This example searches 11 crystals that contain nitrogen for a longitudinal speed of sound of 6.429 km/s, within 0.200 km/s. Using UPET with PET-OMat-S+D3(BJ), we calculate the candidates one by one.

Earlier calculations already give the volume per atom of each candidate, as listed in the table below.

```
candidate   structure  volume per atom (Å³)
YInN2            R-3m                 13.54
Sc2AlIn2N5        R3m                 11.22
MgSnN2           R-3m                 11.20
In6As5N          P31m                 25.92
AlN         NiAs type                  8.38
Sc3GaIn2N6         C2                 11.47
MgGeN2           R-3m                  9.42
MgPbN2           R-3m                 12.41
Sc6GaIn2N9      P-31m                 11.38
YScIn2N4         P4mm                 12.83
In5As3N2           C2                 22.44
```

Among crystals that contain nitrogen, earlier results show a general pattern: where the volume per atom is larger, the longitudinal speed of sound is mostly lower. This helps guide the search. First we calculate MgGeN2 and obtain 8.369 km/s. Too high. YInN2, with a larger volume per atom of 13.54 Å³, comes next. It yields 6.427 km/s. This matches the target within the tolerance, so this crystal is the one we were looking for.